### A crystal with a chosen effective electron mass from among crystals that contain caesium

Which of 9 crystals that contain caesium has an effective electron mass of 0.241 mₑ, within 0.009 mₑ? We calculate the effective electron mass one candidate at a time with LAK in VASP. The table below lists the minimum direct gap for every candidate, taken from earlier calculations.

```json
[
  {"candidate": "CsRbSn2Br6 (P4/mmm)", "minimum direct gap (eV)": 1.0},
  {"candidate": "CsCdCl3 (cubic perovskite)", "minimum direct gap (eV)": 3.3},
  {"candidate": "Cs2NaI3 (P-3m1)", "minimum direct gap (eV)": 4.0},
  {"candidate": "Cs2TaNbO6 (Fm-3m)", "minimum direct gap (eV)": 2.0},
  {"candidate": "CsRbPb2Br6 (P4/mmm)", "minimum direct gap (eV)": 2.4},
  {"candidate": "CsCaH3 (cubic perovskite)", "minimum direct gap (eV)": 3.8},
  {"candidate": "Cs4SnPb3Br12 (Im-3m)", "minimum direct gap (eV)": 1.9},
  {"candidate": "CsBr (rock salt)", "minimum direct gap (eV)": 4.7},
  {"candidate": "Cs4CdPb3Br12 (Im-3m)", "minimum direct gap (eV)": 3.1}
]
```

In earlier results for crystals that contain caesium, candidates with a larger minimum direct gap were mostly those with a larger effective electron mass. This informs which one we try next.

Starting with CsRbPb2Br6, we obtain an effective electron mass of 0.254 mₑ. The value is above the target. The next candidate should have a smaller minimum direct gap. Cs2TaNbO6 has 2.0 eV, and it gives 0.467 mₑ. The result for Cs2TaNbO6 breaks the rule of thumb, a reminder that the minimum direct gap is not the only factor. The search continues. To bring the value down, the search moves to a smaller minimum direct gap and takes CsRbSn2Br6 (1.0 eV), which gives 0.180 mₑ. The result is below the target. Next is Cs4SnPb3Br12, with a larger minimum direct gap of 1.9 eV, giving 0.236 mₑ. That matches the target of 0.241 mₑ, so this is the crystal sought.